We want to know at which share of Ir replaced by Co the maximum atomic spin moment of InFe3Ir4 (Pmmm) comes to 2.94 μB, allowing a deviation of 0.01 μB. Calculations with PBEsol in the unnamed code give the answer. You may choose only among 0, 25, 50, 75 and 100 %, since no other settings can be run.

The search begins with a run at 100 %, which gives 2.81 μB.

The first run was made at an extreme setting, and the result was below the target. This leaves settings on one side only. We therefore try 75 % next and obtain 2.87 μB.

Following a straight line through the last two points, the target should lie near 46 %. So the next run is at 50 %, the closest setting, and gives 2.90 μB.

A linear estimate from the last two runs puts the target near 17 %. The nearest setting we can use is 25 %. It gives 2.94 μB.

This is within the tolerance, so the search ends after four runs.